**Interlayer binding energy screening of sheets that contain selenium**

Among 10 sheets that contain selenium, we look for one whose interlayer binding energy equals 0.214 J/m² within 0.010 J/m². SevenNet calculates the interlayer binding energy at the SevenNet-l3i5+D3(BJ) level for one candidate at a time. The table below lists the layer spacing of each candidate from earlier calculations.

```
candidate	form	layer spacing (Å)
HfSe2	turned 180°, Se over Se	6.77
Sb2Te2Se	parallel, Se over Te	11.12
BiSbSe3	parallel, Se over a deeper Se	9.35
Al2SeS	turned 180°, Se over S	8.55
Ga2SeS	parallel, Se over Ga	7.85
Sb2TeSe2	parallel, Se over Se	9.53
MoSeS	parallel, S over a hollow	6.10
In2TeSe	parallel, Se over Te	9.55
MoSe2	turned 180°, Se over Mo	6.44
MoTeSe	parallel, Se over Te	6.90
```

Among sheets that contain selenium, those with a larger layer spacing mostly have a lower interlayer binding energy, according to earlier results. We use this to choose the next candidate. The first calculation, for Sb2TeSe2, returns an interlayer binding energy of 0.443 J/m². The result exceeds the target. We move to a larger layer spacing and take Sb2Te2Se (11.12 Å), which yields 0.211 J/m². This crystal fits the target of 0.214 J/m², and the search stops here.